The search is among 9 crystals that contain gold. The target is an effective electron mass of 0.14 mₑ, within 0.01 mₑ. Calculations are made singly, with HSE06 in VASP. Earlier work provides band gap for each candidate, as listed in the following table.

```
candidate           band gap (eV)
ScAuO2 (R-3m)               2.998
Mg2GaAuS4 (I-42m)           2.537
AgAu2PSe4 (I-42m)           0.418
GaAuS2 (R-3m)               1.570
AlCd2AuTe4 (I-42m)          1.269
NaSr2AuO4 (P4/mmm)          3.170
InAuS2 (R-3m)               1.867
AlAuTe2 (I-42d)             1.144
GaCd2AuS4 (I-42m)           1.445
```

Earlier results for crystals that contain gold show that those with a larger band gap mostly have a larger effective electron mass. This is used to guide the choice.

The search begins with Mg2GaAuS4. It gives 0.22 mₑ. Too high a value is found. Next comes InAuS2, whose band gap is smaller, at 1.867 eV. The result is 0.22 mₑ. The result is too high. A smaller band gap is therefore sought. GaCd2AuS4 is chosen (1.445 eV), and it gives 0.15 mₑ. This is the crystal that was looked for, and the search ends.